Target: a lattice parameter b of 3.541 Å, within 0.002 Å, for Pd3PtSi2Ge2 (Pm). Setting varied: pressure. Method: PBEsol in VASP. Calculations are available only at 0, 2, 4 and 6 GPa.

The search starts at 0 GPa, which gives 3.559 Å. The value so far is too high. Since pressure usually shortens the lattice parameters, the next run uses 4 GPa, which gives 3.526 Å. A straight line through the last two runs reaches the target at about 2.2 GPa. The nearest available setting, 2 GPa, gives 3.542 Å. This is within the tolerance, so the search ends.